We look for the pressure that gives AgInTe2 (I-42d) a mean nearest-neighbour distance of 2.7867 Å, within 0.0020 Å, using HISS calculations in the unnamed code. The available runs cover 0, 0.5, 1, 1.5 and 2 GPa and nothing in between.

Starting from 1.5 GPa, the calculation gives 2.7680 Å. The value so far is too low. Since pressure usually brings the atoms closer together, the next setting to try is 0.5 GPa, which gives 2.7854 Å. This lies close enough to the target to end the search.